Calculations with r2SCAN in the unnamed plane-wave code serve to determine the share of S replaced by Cl at which HgS (zinc blende) reaches a lattice parameter a of 6.005 Å, within 0.004 Å. Calculations can be carried out only at the following settings: 0, 3.7, 6.25 and 12.5 %.

The first run, at 3.7 %, gives 5.951 Å. To find the direction, a second run is made at 6.25 %, because the first value is too low. The result is 5.966 Å. Drawing a straight line through the last two results points to about 12.9 %. At 12.5 %, the nearest setting available, the result is 6.004 Å. This meets the target of 6.005 Å within the tolerance, and no further runs are needed after three runs.